The question is which of 12 crystals of space group P-6 that contain carbon has a maximum zone-centre phonon frequency without LO shift of 281.7 cm⁻¹, within 20.0 cm⁻¹. The maximum zone-centre phonon frequency without LO shift is calculated with PET-OMat-S in UPET, one candidate after the other.

Below is the volume per atom for each candidate. These values come from earlier calculations.

\begin{tabular}{lr}
\hline
candidate & volume per atom (Å³) \\
\hline
Ca2Hg2SeC & 22.37 \\
NbVC2 & 11.12 \\
Ta2NbC3 & 12.32 \\
Ta2VC3 & 11.33 \\
Ca2Hg2CS & 21.30 \\
TaRuCN & 11.28 \\
TaVCN & 10.76 \\
TaNbCN & 11.98 \\
NbAlC2 & 11.79 \\
TaWCN & 11.47 \\
Ca2Hg2TeC & 24.47 \\
TaNb2Cr3C6 & 10.90 \\
\hline
\end{tabular}

For crystals of space group P-6 that contain carbon, earlier results link the two properties. Those with a larger volume per atom mostly have a lower maximum zone-centre phonon frequency without LO shift. The next candidate is chosen on this basis.

First candidate: NbAlC2. Result: 654.4 cm⁻¹.

Too high. We pick a candidate with a larger volume per atom, Ca2Hg2CS (21.30 Å³). The result is 327.5 cm⁻¹.

A straight line through the last two results puts the target at a volume per atom of about 22.63 Å³. Among those left, Ca2Hg2SeC comes nearest (22.37 Å³). It gives 302.0 cm⁻¹.

A straight line through the last two results points to a volume per atom of about 23.22 Å³. So Ca2Hg2TeC, with 24.47 Å³, is next. This gives 272.9 cm⁻¹.

The search is complete. This is the crystal it was looking for.